# Finding the biaxial strain in the (001) plane at which InN (rock salt) reaches a wanted volume per atom

The task is to find the biaxial strain in the (001) plane that brings the volume per atom of InN (rock salt) to 12.40 Å³ within 0.02 Å³. I use PBEsol in VASP for each run. Runs are only possible at -1.5, -0.75, 0, +0.75 and +1.5 %.

My first calculation is at -1.5 %, and the result is 12.36 Å³. The result is too low. I know that stretching a crystal usually gives it more volume, so the next setting is 0 %. It gives 12.57 Å³. Since the results at -1.5 % and 0 % bracket the target, I run next at -0.75 %, between the two, and get 12.46 Å³. Since -1.5 % and -0.75 % are adjacent settings whose results straddle the target of 12.40 Å³, and both fall outside the tolerance, no setting succeeds. I report -1.5 % as the closest, with 12.36 Å³, and an interpolated estimate of about -1.20 %.